Which of 13 crystals of space group P-4m2 that contain sulfur has a maximum zone-centre phonon frequency without LO shift of 388 cm⁻¹, within 10 cm⁻¹? This is found by calculations with PBEsol in GPAW, one candidate at a time.

Values of volume per atom from earlier calculations are available for all candidates. They are shown here.

| candidate | volume per atom (Å³) |
|---|---|
| Hg2TeS | 29.86 |
| CdHgS2 | 25.10 |
| BeSnS2 | 20.95 |
| BeCuS2 | 15.54 |
| CuInS2 | 20.82 |
| Zn2TeS | 23.25 |
| Pb2TeS | 39.87 |
| YCuS2 | 22.47 |
| Hg2SeS | 27.30 |
| Mg2SeS | 24.28 |
| ZnHgS2 | 22.19 |
| Cd2TeS | 28.97 |
| Zn2SeS | 20.71 |

It has been found for crystals of space group P-4m2 that contain sulfur that, where the volume per atom is larger, the maximum zone-centre phonon frequency without LO shift is mostly lower. This guides the search.

The search begins with CdHgS2. It gives 280 cm⁻¹. The value is too low. The next candidate, Zn2SeS, has a smaller volume per atom (20.71 Å³). For it, 287 cm⁻¹ is obtained. Too low a value is found. Next comes BeCuS2, whose volume per atom is smaller, at 15.54 Å³. The result is 578 cm⁻¹. The search ends without a match. From the results so far and the search rule, the wanted crystal should have a volume per atom between 15.54 Å³ and 20.71 Å³. No untried candidate falls in this range. The closest result was obtained for Zn2SeS, at 287 cm⁻¹.